Using PBEsol in VASP, we seek the biaxial strain in the (001) plane for which the minimum direct gap of SiO2 (C2/c) comes to 5.90 eV, allowing a tolerance of 0.01 eV. Only the settings -4.5, -3, -1.5 and 0 % were available for the calculations, and any answer must be drawn from them.

The search opens with a run at 0 %, which gives 5.75 eV. With the first run at a limit of the range and its value too low, the search could move in one direction only. It turned next to -3 %, and the result was 6.01 eV.

Drawing a straight line through the last two results places the target near -1.7 %. The run at -1.5 %, the nearest possible setting, gives 5.90 eV. The value is therefore acceptable, and the search concludes after three runs in total.

The following table summarizes each of the runs described above, listed in the order they were made.

\begin{tabular}{lr}
\hline
strain (\%) & minimum direct gap (eV) \\
\hline
0 & 5.75 \\
-3 & 6.01 \\
-1.5 & 5.90 \\
\hline
\end{tabular}